**Matching a wanted effective electron mass among crystals of four elements**

Using PBE in the unnamed code, we calculate the effective electron mass of 9 crystals of four elements one by one until one reaches 0.154 mₑ within 0.030 mₑ.

The minimum direct gap of each candidate is known from earlier calculations:

```
candidate,structure,minimum direct gap (eV)
TaAsP4O10,Pc,1.98
ZnBe3Hg2Te6,P3m1,0.58
YAl6GaO12,P1,3.94
YSc3InN5,R3m,1.36
ScInCu2O4,P-3m1,0.97
ZnAlTlO4,R3m,0.90
AlGaAg2Se4,I-4,0.65
Al2B3P2N3,Cm,1.57
SrSc4PbO8,Amm2,2.83
```

Earlier results show that for crystals of four elements the minimum direct gap and the effective electron mass mostly rise together: a larger minimum direct gap, a larger effective electron mass. The choice follows this rule.

Run 1, ZnBe3Hg2Te6: 0.086 mₑ.

Below target. The next candidate, ZnAlTlO4, has a larger minimum direct gap of 0.90 eV and gives 0.205 mₑ.

A linear estimate from the last two results places the target near a minimum direct gap of 0.76 eV. The closest remaining candidate is AlGaAg2Se4, at 0.65 eV, which gives 0.089 mₑ.

The search has ended without a match. The results so far and the search rule put the wanted minimum direct gap between 0.65 eV and 0.90 eV, but no untried candidate falls in that range. The closest result came from ZnAlTlO4, with 0.205 mₑ.